Finding the right biaxial strain in the (001) plane for the volume per atom of Sc2AlInN4 (P2/m)

Our aim was to tune the biaxial strain in the (001) plane until the volume per atom of Sc2AlInN4 (P2/m) came within 0.01 Å³ of 10.33 Å³. All runs were done in Quantum ESPRESSO with LDA. The calculations could be done at -1.5, -1, -0.5 and 0 % only.

The run at 0 % comes out at 10.58 Å³. Our current value is too high. From physics we expect that stretching a crystal usually gives it more volume. Following that, we chose -0.5 %, and it gave 10.50 Å³. A linear estimate based on the last two runs gives about -1.56 %. We ran -1.5 %, as close to that as possible, and obtained 10.33 Å³. This meets the target of 10.33 Å³ within the tolerance, which ends the search.